At which strain along [110] under uniaxial stress does the Fermi velocity of AlSn2 (I4/mmm) reach 11.195 ×10⁵ m/s, within 0.030 ×10⁵ m/s? Calculations with PBE in VASP 6.6.1 are used to find it. The available settings are -4.5, -3, -1.5 and 0 %, and runs at any other setting are not possible.

Starting at 0 % gives 10.764 ×10⁵ m/s.

Because the first run sat at the edge of the range and its value was too low, the search can only move in one direction. -3 % is next and yields 11.177 ×10⁵ m/s.

This is within the tolerance, and the search ends after two runs.